The aim of this series of runs is to find the strain along [0001] under uniaxial stress at which the transverse strain of LiPtF6 (R-3) reaches 0.239 %, within 0.040 %. Each run is a PBE calculation in VASP. Because runs are possible only at -1, -0.5, +0.5 and +1 %, any setting outside this list lies beyond what the data set can address.

A first calculation at +0.5 % returns −0.208 %. The value so far was too low, and since a crystal that is stretched in one direction usually shrinks across it, the search moved to −1 %, which gave 0.437 %. A straight line through the last two runs reaches the target at about −0.54 %. The nearest available setting is −0.5 %, and the run there gives 0.223 %. This is within the tolerance of the target, so the search ended here after three runs.

The runs described above are summarised in the table that follows, listed in the order in which they were run.

| strain (%) | transverse strain (%) |
|---|---|
| 0.5 | −0.208 |
| −1 | 0.437 |
| −0.5 | 0.223 |